This part concerns LiMg2Pt (Heusler). Using PBEsol calculations in VASP 6.6.1, I search for the biaxial strain in the (001) plane at which its mean nearest-neighbour distance is 2.7514 Å, give or take 0.0006 Å. For this question I am limited to the settings -1, -0.5, 0, +0.5 and +1 %, and I cannot place runs between them.

I started at 0 %, which gives 2.7564 Å. The value so far was too high. Since stretching a crystal usually moves its atoms apart, I moved to -0.5 %, on the side this points to, and obtained 2.7536 Å. Fitting a line to the last two runs puts the target at about -0.89 %, so I went to -1 % as the nearest setting. It gives 2.7511 Å. That is close enough to the target of 2.7514 Å, and the search ends here.